## Mg2Zn2CdO5 (R3m): volume per atom as a function of strain along [11-20] under uniaxial stress

The question is at which strain along [11-20] under uniaxial stress the volume per atom of Mg2Zn2CdO5 (R3m) reaches 12.86 Å³, within 0.01 Å³. Calculations with SevenNet-0+D3(BJ) in SevenNet answer it. Each run must use one of the settings -2, -1, 0, +1 and +2 %.

A first calculation at 0 % yields 12.90 Å³.

The result up to now is too high. The relevant fact is that stretching a crystal usually gives it more volume. This points toward -1 %. At -1 % the value is 12.86 Å³. This is close enough to the target. No further runs are needed.